Using PBE in the unnamed plane-wave code, we calculate the density of InCuSe2 (I-42d) at several settings of the pressure, looking for the one that gives 5.68 g/cm³ within 0.01 g/cm³. Runs are available at 0, 0.5, 1 and 2 GPa and at no other settings.

Our starting point is 0 GPa, which gives 5.49 g/cm³.

The value so far is too low. We know that pressure raises the density, so the next setting to try is 0.5 GPa. It gives 5.54 g/cm³.

The straight line through our last two points crosses the target near 1.90 GPa. Running at 2 GPa, the closest setting, gives 5.68 g/cm³.

At 2 GPa we get 5.68 g/cm³, which meets the target. The search needed three runs.

The runs described so far are summarised below, in the order in which they were done.

```
pressure (GPa),density (g/cm³)
0,5.49
0.5,5.54
2,5.68
```